Among 11 crystals of three elements, one is sought whose longitudinal speed of sound is 5.697 km/s, within 0.100 km/s. Each candidate is calculated in turn, using MACE-MPA-0 in MACE 0.3.16. Earlier calculations give the volume per atom for every candidate. They are listed below.

```
candidate  structure  volume per atom (Å³)
PdPt3Te8         R-3                 25.16
Ca3GaO         Pm-3m                 22.24
NbWGe4          C2/m                 16.00
SiSnSe4         Fmm2                 33.87
Ba3GeO         Pm-3m                 31.43
YbZrSi2         Amm2                 19.60
Yb4S3O         Pm-3m                 20.40
Si3GeSn          R3m                 23.76
Al2CuRh         P2/m                 13.81
Hf5GeN8        F-43m                 12.74
ScNbO4        Pmc2_1                 11.45
```

Earlier work on crystals of three elements gives a rule. A larger volume per atom mostly means a lower longitudinal speed of sound. The search follows this rule.

The first calculation is for Ca3GaO. Its longitudinal speed of sound is 5.537 km/s.

This is too low. So the next candidate should have a smaller volume per atom. It is Yb4S3O, with a volume per atom of 20.40 Å³. It gives 3.653 km/s.

The result for Yb4S3O goes the wrong way. The volume per atom is therefore not the only factor. The search continues. Going to a smaller volume per atom because the value is too low: Hf5GeN8, volume per atom 12.74 Å³, result 5.751 km/s.

The value is close enough to 5.697 km/s. This crystal is therefore the answer.